The goal is a crystal with a work function of 3.72 eV, within 0.10 eV, from a pool of 16 films that contain oxygen. Calculations with PBEsol, run in Quantum ESPRESSO 7.5, check the candidates one by one. From earlier calculations, the mean nearest-neighbour distance of each candidate is already known:

| candidate | crystal structure | film | mean nearest-neighbour distance (Å) |
|---|---|---|---|
| RuO2(110) | I4_1/amd | 6.7 Å | 1.9067 |
| CuO(101) | P4_2/mmc | 12.6 Å | 1.8836 |
| Ti2O(10-10) | CdI2 type | 15.3 Å | 2.0718 |
| V5S2O8(100) | – | 11 Å, S at the surface | 1.8971 |
| LiTiO2(001) | I4_1/amd | 8.4 Å | 1.9993 |
| LaTiO3(001) | Pnma | 11.0 Å | 2.0433 |
| CuScO2(10-10) | R-3m | 3.7 Å | 1.8586 |
| TiCrO4(100) | Cmmm | 9.6 Å | 1.8469 |
| IrRuO4(010) | – | 10 Å, O at the surface | 1.9366 |
| IrWO4(100) | P-42_1m | 4.6 Å | 1.8813 |
| LiCoO2(11-20) | P6_3mc | 7.0 Å | 1.8688 |
| Mo3Se2O4(111) | – | 8 Å, Se at the surface | 2.1902 |
| NiO2(110) | I4/m | 6.7 Å | 1.8350 |
| TaVO4(100) | Cmmm | 9.8 Å | 1.9147 |
| MoO2(100) | rutile | 4.6 Å | 1.8922 |
| RuWO4(100) | Cmmm | 13.5 Å | 1.9155 |

Among films that contain oxygen, a larger mean nearest-neighbour distance has mostly gone with a smaller work function in earlier results, and the search uses this to pick candidates.

We begin with MoO2(100). Its work function comes out as 4.42 eV. The result lies above the target. We move to a crystal with a larger mean nearest-neighbour distance, IrRuO4(010) (1.9366 Å), and get 5.78 eV. Against the rule of thumb, IrRuO4(010) takes us further from the target. The mean nearest-neighbour distance is evidently not the only thing that counts, and the search continues. Since the result is too high, the search turns to Ti2O(10-10), whose mean nearest-neighbour distance is larger at 2.0718 Å. Its result is 3.70 eV. This is the crystal the search was looking for, found after three runs.